# Cd2Ag4GeSnS8 (Pm): setting the lattice parameter a by changing the pressure

For Cd2Ag4GeSnS8 (Pm), the pressure is changed until the lattice parameter a is 6.69 Å, within 0.01 Å. All runs are done with PET-MAD-S 1.6 in UPET. Only the values 0, 1.5, 3 and 4.5 GPa can be sampled in the calculations.

We start at 1.5 GPa. The result is 6.64 Å.

The value so far is too low. We know that pressure usually shortens the lattice parameters. The next run therefore used 0 GPa. It gave 6.69 Å. This value is close enough to the target. The search is complete after two runs.